# Finding the pressure at which LaSc2BiO6 (P3m1) reaches a given minimum direct gap

The aim was to find the pressure at which the minimum direct gap of LaSc2BiO6 (P3m1) reached 2.12 eV, within 0.01 eV. Calculations with PBE in VASP 6.6.1 were used to answer this. Calculations could be carried out only at 0, 2.5, 5 and 7.5 GPa.

The search began at 0 GPa, which gave 2.02 eV. The first run sat at one end of the range of settings and fell short of the target. With settings left on one side only, 5 GPa was chosen next. It gave 2.12 eV. With the result within the tolerance around the target of 2.12 eV, the search was complete after two runs.